# Tuning the volume per atom of CoNiSiGe (Pmm2) by biaxial strain in the (100) plane

At which biaxial strain in the (100) plane does the volume per atom of CoNiSiGe (Pmm2) come to 11.764 Å³, within 0.004 Å³? We answer this with PBEsol calculations in Quantum ESPRESSO. Calculations are available only at -3, -2, -1 and 0 %.

At -2 %, the first calculation yields 11.700 Å³.

The value so far is too low. Since stretching a crystal usually gives it more volume, the next run used 0 %, which gave 11.764 Å³.

This value falls within the tolerance, and no further runs are needed.